**Al2Ga2InP5 (Imm2): finding the biaxial strain in the (010) plane that gives the wanted minimum direct gap**

Target: a minimum direct gap of 1.43 eV for Al2Ga2InP5 (Imm2), within 0.03 eV. To get there, the biaxial strain in the (010) plane is changed and each run is calculated in VASP 6.6.1 with revTPSS. The crystal structures were relaxed beforehand with LDA. We can set up runs at -3.6, -2.4, -1.2 and 0 % and at no other setting.

Starting at 0 %, the calculation gives 1.49 eV. First run used the outermost setting, and the value was too high. That leaves settings on one side only. Next: −1.2 %, which gives 1.33 eV. Neither −1.2 % nor 0 % comes within the tolerance, though 1.43 eV lies between their results and no setting lies between them. Nearest: 0 %, with 1.49 eV. Drawing a straight line between the results gives about −0.5 %.